We want the strain along [010] under uniaxial stress at which the uniaxial stress of B3PN2 (Cm) comes to -7.5 GPa, give or take 1.0 GPa. Calculations with GFN1-xTB in tblite 0.8.0 should tell us. The choice is restricted to the settings we can actually run, which are -2.4, -1.2, +1.2 and +2.4 %.

At +2.4 %, the first result is 12.4 GPa.
So far the result is too high. We know that more stretching needs more tensile stress, so that points to +1.2 % as the next setting. It gives 6.5 GPa.
A straight line through the last two runs reaches the target at about -1.6 %. The nearest available setting is -1.2 %, which gives -6.9 GPa.
That is inside the tolerance, so the search stops here after three runs.